# Matching a target density of states near the Fermi level within films that contain tungsten

This section searches 13 films that contain tungsten for a density of states near the Fermi level of 0.899 states/eV per atom, with a tolerance of 0.020 states/eV per atom. The density of states near the Fermi level is calculated for each candidate in turn, with PBEsol in VASP. The following values of mean nearest-neighbour distance come from earlier calculations on the candidates.

| candidate | crystal structure | film | mean nearest-neighbour distance (Å) |
|---|---|---|---|
| NbWMoSi6(100) | Fmm2 | 6.8 Å | 2.558 |
| WP(110) | I4_1md | 5.7 Å | 2.376 |
| W3Si5Ge(010) | Cm | 4.6 Å | 2.510 |
| W2MoSi6(110) | Fmmm | 5.9 Å | 2.423 |
| Ta2W7(001) | – | 14 Å, Ta at the surface | 2.720 |
| ZrWC(11-20) | P3m1 | 4.7 Å | 2.090 |
| TiWO4(100) | Pmn2_1 | 8.5 Å | 1.878 |
| TaWSi2Ge2(010) | Amm2 | 9.3 Å | 2.590 |
| WN(11-20) | WC type | 11.4 Å | 2.135 |
| W2Mo(001) | Fmmm | 6.7 Å | 2.664 |
| CuPt2W(110) | P4/mmm | 5.9 Å | 2.652 |
| W2Mo3(100) | C2/m | 10.5 Å | 2.649 |
| WMoSi4(100) | Cmmm | 6.8 Å | 2.544 |

In earlier results for films that contain tungsten, mean nearest-neighbour distance and density of states near the Fermi level have mostly risen together, a larger mean nearest-neighbour distance going with a higher density of states near the Fermi level. This helps decide which candidate to try. First, WN(11-20) is calculated. Its density of states near the Fermi level is 0.507 states/eV per atom. Too low, so Ta2W7(001) is tried next, with a larger mean nearest-neighbour distance of 2.720 Å. Its result is 0.892 states/eV per atom. That matches the target of 0.899 states/eV per atom, and the search stops with this crystal.